The aim is to find the pressure at which Ti2N (I4_1/amd) has a mean nearest-neighbour distance of 2.0484 Å to within 0.0010 Å, using CHGNet 0.3.0 in the chgnet package. The settings open to us are limited to 0, 2.5, 5 and 7.5 GPa.

Starting at 0 GPa, we obtain 2.0639 Å.
So far the result is too high, and pressure usually brings the atoms closer together. That points to 5 GPa, which gives 2.0479 Å.
That meets the tolerance, and the search finishes after two runs.
Interpolated between the runs, 4.84 GPa would give 2.0484 Å exactly.